Among 9 crystals that contain arsenic, we look for one with a Debye temperature of 341 K, within 6 K, calculating the Debye temperature with PET-OMAD-S in UPET 0.3.1 for one candidate at a time. Earlier calculations give the mean nearest-neighbour distance for every candidate, as summarised in the following table.

| candidate | structure | mean nearest-neighbour distance (Å) |
|---|---|---|
| Ga6AsP5 | Cm | 2.36 |
| Ga2InBi2As | Cm | 2.59 |
| Al3As2P | Imm2 | 2.40 |
| Y2AsPO8 | I-4m2 | 1.75 |
| Al4SbAsN2 | P-42m | 2.10 |
| BiAsO4 | I4_1/a | 1.85 |
| In2AsP | Pmn2_1 | 2.57 |
| Cd2SiGeAs3P | P1 | 2.38 |
| Al2GaAs3 | P3m1 | 2.46 |

Earlier results for crystals that contain arsenic show that those with a larger mean nearest-neighbour distance mostly have a lower Debye temperature, and we use this to guide the choice among them.

1. First in line is In2AsP. Its Debye temperature is 254 K.
2. Since the value is too low, the next candidate should have a smaller mean nearest-neighbour distance. We chose Ga6AsP5, with 2.36 Å, and found 383 K.
3. Drawing a straight line through the last two points, we expect the target at a mean nearest-neighbour distance of roughly 2.43 Å. Al2GaAs3, at 2.46 Å, is the nearest of those remaining and gives 343 K.

This meets the target of 341 K within the tolerance, so the search ends with this crystal.